For MgCdGeSnO6 (R3), we seek the biaxial strain in the (0001) plane that yields an effective hole mass of 1.95 mₑ to within 0.02 mₑ, by means of optB88-vdW calculations in VASP 6.6.1. The geometries used here were obtained from earlier relaxations with r2SCAN. No settings other than -3, -1.5, 0, +1.5 and +3 % were included in the calculations.

At 0 %, the first run returns 2.06 mₑ. The value so far is above the target. To establish the direction of change, a second run is made at -3 %, returning 1.76 mₑ. From a linear estimate through the last two points, the target should lie at roughly -1.1 %. At -1.5 %, the closest available setting, we obtain 1.94 mₑ. The result agrees with 1.95 mₑ to within the tolerance, so the search ends here, after three runs in total.

The table below collects every run reported here, in the sequence in which it was performed.

| strain (%) | hole mass (mₑ) |
|---|---|
| 0 | 2.06 |
| -3 | 1.76 |
| -1.5 | 1.94 |